Calculations at the PBEsol level in VASP are used here to find at which biaxial strain in the (010) plane the volume per atom of Pt4SiGe3 (Pm) equals 15.92 Å³, within 0.01 Å³. Runs are possible only at the following settings: -1, -0.5, 0, +0.5 and +1 %.

Starting at -1 %, the calculation gives 15.74 Å³. The value so far is too low. Because stretching a crystal usually gives it more volume, the next run uses 0 %, which gives 15.86 Å³. From the last two runs, a straight line puts the target at about +0.50 %. Closest to that is +0.5 %, with a result of 15.92 Å³. The search is complete after three runs, since the value meets the tolerance.